This memo describes a search for the pressure at which Al2PN (P3m1) has a maximum zone-centre phonon frequency without LO shift of 797.5 cm⁻¹, with a tolerance of 4.0 cm⁻¹. The calculations use r2SCAN in VASP. Only the following settings can be evaluated: 0, 5, 10, 15 and 20 GPa.

The search begins at 0 GPa, which gives 752.9 cm⁻¹. With the first run at the limit of the range giving too low a value, the remaining settings all lie on one side of it. Of these, 5 GPa is taken next. The result is 776.9 cm⁻¹. A linear estimate from the last two runs places the target near 9.3 GPa. The run is therefore made at 10 GPa, the closest available setting, and gives 798.4 cm⁻¹. The result is close enough to the target, and the search stops after three runs.